For AlInPt (half-Heusler), the Fermi velocity depends on the biaxial strain in the (001) plane. The aim is to find the setting that gives 10.59 ×10⁵ m/s within a tolerance of 0.02 ×10⁵ m/s, and PBEsol calculations in VASP are used for this. Calculations can be carried out at the following settings only: 0, +1.2, +2.4 and +3.6 %.

The first run, at 0 %, gives 10.88 ×10⁵ m/s. A result that is too high was obtained at the extreme setting used first. Hence only the settings on the remaining side need be considered. With +2.4 %, the value 10.60 ×10⁵ m/s is found. The required value, 10.59 ×10⁵ m/s, is reproduced within the tolerance, and the search is concluded.